Calculations with SCAN in VASP were run on 11 crystals that contain gallium, one at a time, to find one whose band gap reached 1.3 eV within 0.1 eV. Geometry: relaxed with PBE prior to the calculations recorded here. Known beforehand, the mean atomic mass of each candidate is listed below.

```
candidate     structure  mean atomic mass (u)
AlGaIn2As4         Pmm2                    78
GaInSbP            Pmm2                    84
Al5Ga2InN8        P-42m                    31
Y6GaInN8           C2/m                    52
GaAlSb2             R3m                    85
AlGaIn2O6         P-6m2                    42
Ga3BP4              R3m                    43
Sc2GaInN4            P1                    41
Al2GaInSb4           Cm                    91
GaIn3Sb3P          Pmm2                   101
GaAs        zinc blende                    72
```

Among crystals that contain gallium, a higher mean atomic mass had mostly gone with a smaller band gap in earlier results. The search was steered by this. Started with GaAs, which gave 0.3 eV. Below target, so the search went to Y6GaInN8, whose mean atomic mass of 52 u is lower. Result: 1.3 eV. The value fell within the tolerance, so the search ended with this crystal.